This search asks which pressure gives ZnNiCu2 (P4/mmm) a Fermi velocity of 6.470 ×10⁵ m/s, to within 0.020 ×10⁵ m/s. Each step is a PBE calculation in VASP 6.6.1. Only the settings 0, 4, 8 and 12 GPa are available for calculation.

We start at 0 GPa and obtain 6.238 ×10⁵ m/s. No setting lies past the first one, and that first run gives a value that is too low. The search therefore turns to the remaining side and tries 8 GPa, which produces 6.479 ×10⁵ m/s. This result lies close enough to the target of 6.470 ×10⁵ m/s, and the search ends after two runs.